# Finding the biaxial strain in the (001) plane at which TiTa3Co8 (P-4m2) reaches a target mean nearest-neighbour distance

The question here is the biaxial strain in the (001) plane at which the mean nearest-neighbour distance of TiTa3Co8 (P-4m2) comes to 2.4734 Å, within 0.0030 Å. It is answered by calculations with PET-OMat-S in UPET 0.3.1. Calculations can be done at -3, -2, -1 and 0 % and at no other setting.

The search begins at −3 %, with a result of 2.4266 Å. It is known that stretching a crystal usually moves its atoms apart. With the current value too low, the search continues at −1 %, which yields 2.4747 Å. This agrees with 2.4734 Å to within the tolerance, and the search is complete.